We search among 9 crystals that contain arsenic for one with an elastic constant C12 of 43.7 GPa within 1.0 GPa, computing one candidate at a time with PBE+D3(BJ) in SIESTA 5.4.2. For each candidate, the formation energy is known from earlier calculations. The table lists these values.

| candidate | structure | formation energy (eV/atom) |
|---|---|---|
| Mg2AsCl | R3m | -0.85 |
| Al2AsP | R3m | -0.50 |
| KSr2AsCl2 | P-6m2 | -1.93 |
| RbLuAsI | R3m | -1.35 |
| InBAsP | R3m | 0.12 |
| Al2SbAs | P3m1 | -0.22 |
| Mg2AsCl | P3m1 | -1.14 |
| Ga4SbAsP2 | P-42m | -0.26 |
| KSr2AsBr2 | P-6m2 | -1.84 |

Earlier results indicate that, among crystals that contain arsenic, the elastic constant C12 is mostly higher when the formation energy is higher. We let this guide the search. Candidate one is RbLuAsI, which yields 19.1 GPa. Since the result is too low, we go to a higher formation energy: InBAsP, at 0.12 eV/atom, gives 44.0 GPa. With its value inside the tolerance around the target of 43.7 GPa, this crystal completes the search after two runs.